At what biaxial strain in the (001) plane does the volume per atom of TaWC2 (C2/m) reach 10.42 Å³ within 0.02 Å³? Runs with PBEsol in VASP settle this. Calculations are available only at -2.25, -1.5, -0.75 and 0 %, so the answer must be chosen from these settings.

A first calculation at −1.5 % yields 10.46 Å³.

The value so far is too high. Since stretching a crystal usually gives it more volume, the next run uses −2.25 %, which gives 10.36 Å³. The target of 10.42 Å³ falls between the results for the neighbouring settings −2.25 % and −1.5 %, yet both miss it by more than the tolerance. The nearest result is 10.46 Å³ for −1.5 %. Linear interpolation places the target at about −1.80 %.